Screening crystals of four elements by their longitudinal speed of sound

We wish to identify which of 14 crystals of four elements comes within 0.10 km/s of a longitudinal speed of sound of 5.96 km/s. Each candidate is calculated separately in UPET with PET-OMat-S. The following table gives the volume per atom for every candidate. These values were obtained in earlier calculations.

```
candidate    structure  volume per atom (Å³)
Ga3InSb3As        Amm2                 29.92
VCo2SiGe          Cmcm                 13.12
KLiMnS2          I-4m2                 22.03
Hf2TiMoN4       I4/mmm                 10.84
Al4Ga4As3P5         Cm                 21.87
CuAgPdSn            Pm                 16.71
TaNb2PdSi4          Pm                 15.57
ScZrHf2N          Cmcm                 18.75
TaNbWC3           P3m1                 11.05
Ga2Cu2SeS3          C2                 19.92
ZrTi3NbN5         I4mm                 10.49
TaV2Mn3Sn2        Amm2                 15.56
CoNi2Sn2S2        C2/m                 16.32
CdNiSi2O6         C2/c                 11.53
```

Among crystals of four elements, a larger volume per atom has mostly gone together with a lower longitudinal speed of sound in earlier results. This helps us decide which candidate to try next. Our starting candidate is Ga2Cu2SeS3, whose longitudinal speed of sound is found to be 5.01 km/s. Since the value is too low, the next candidate should have a smaller volume per atom. We take TaV2Mn3Sn2 (15.56 Å³) and find 4.36 km/s. Here the rule of thumb fails: the result for TaV2Mn3Sn2 is further from the target. The volume per atom is a useful guide, but not a complete one. We are below the target, so we look for a smaller volume per atom. The choice falls on Hf2TiMoN4, with 10.84 Å³, which gives 6.27 km/s. From a straight line through the last two results we estimate a volume per atom of about 11.61 Å³. The best match among the remaining crystals is CdNiSi2O6 (11.53 Å³), for which we find 5.98 km/s. Since the value lies within the tolerance, this is the crystal we set out to find. In total the search required four runs.